## Finding the biaxial strain in the (001) plane that gives Sr2SnO4 (I4/mmm) a target volume per atom

At which biaxial strain in the (001) plane does the volume per atom of Sr2SnO4 (I4/mmm) come to 15.539 Å³, within 0.040 Å³? Calculations with CHGNet 0.3.0 in the chgnet package answer the question. For this question, the data set offers runs at -2, -1, 0, +1 and +2 % and nowhere else.

A first run at 0 % returns 15.357 Å³. So far the result is too low. Because stretching a crystal usually gives it more volume, the next run uses +1 % and obtains 15.563 Å³. That matches the target of 15.539 Å³ within the tolerance, and the search ends after two runs. Interpolating between runs puts exactly 15.539 Å³ at about +0.88 %.